Which of 11 crystals that contain aluminium has a transverse speed of sound of 3.45 km/s, within 0.05 km/s? Calculations in UPET with PET-OMat-S answer this, one candidate after another. We know the mean atomic mass of each candidate in advance. The table shows these values.

| candidate | structure | mean atomic mass (u) |
|---|---|---|
| BaAlAg2 | R-3m | 95.01 |
| Al3Bi2As | P3m1 | 95.64 |
| AlInSbP | R3m | 73.63 |
| Mg2AlCuSe4 | I-42m | 56.88 |
| Al7Co | P2/m | 30.98 |
| Cr5AlSi4 | P4/mmm | 39.93 |
| TaMn6Al3As3 | P-6m2 | 62.79 |
| AlGa2SbP2 | P3m1 | 58.36 |
| AlGa2PN2 | P3m1 | 37.57 |
| AlNi | CsCl type | 42.84 |
| Al4InAs2P3 | Cm | 46.55 |

For crystals that contain aluminium, earlier results link mean atomic mass and transverse speed of sound. When the mean atomic mass is higher, the transverse speed of sound is mostly lower. This guides the search.

AlGa2SbP2 is the first candidate. It gives a transverse speed of sound of 2.96 km/s. Since the result is too low, the next candidate has a lower mean atomic mass. It is AlNi, whose mean atomic mass is 42.84 u. The calculation gives 3.52 km/s. A linear estimate suggests a mean atomic mass of about 44.78 u. No remaining candidate is closer to this than Al4InAs2P3, at 46.55 u. The calculation gives 3.44 km/s. This crystal meets the target within the tolerance. No further candidates are needed.